## Finding the right pressure for a chosen mean nearest-neighbour distance in Zr2HfO6 (P-3m1)

At which pressure does the mean nearest-neighbour distance of Zr2HfO6 (P-3m1) reach 2.2016 Å, within 0.0010 Å? Calculations with SevenNet-l3i5 in SevenNet 0.13.0 can answer this. Runs were possible at a fixed set of settings only. These were 0, 2, 4 and 8 GPa.

At 0 GPa, the calculation gives 2.2081 Å. It is known that pressure usually brings the atoms closer together. With the value too high, the search turns to 4 GPa. The result there is 2.1962 Å. Draw a straight line through the last two points. It reaches the target near 2.2 GPa. At 2 GPa, the nearest option, the result is 2.2021 Å. That meets the target of 2.2016 Å, so the search is over.